Determination of the biaxial strain in the (001) plane at which Si3Ge (P-4m2) attains a target elastic constant C12

It was to be determined at which biaxial strain in the (001) plane the elastic constant C12 of Si3Ge (P-4m2) comes to 33.0 GPa within 0.6 GPa. Calculations were performed with Quantum ESPRESSO at the PBEsol level. Runs are available at -2.4, -1.6, -0.8 and 0 % only.

The first run, at 0 %, gave 30.9 GPa.

A value below the target was obtained in the first run, which used a setting at one end of the range. The search is therefore continued on the one remaining side, with −0.8 %. The result is 33.3 GPa. The target of 33.0 GPa is thus met within the tolerance, and the search is ended after two runs.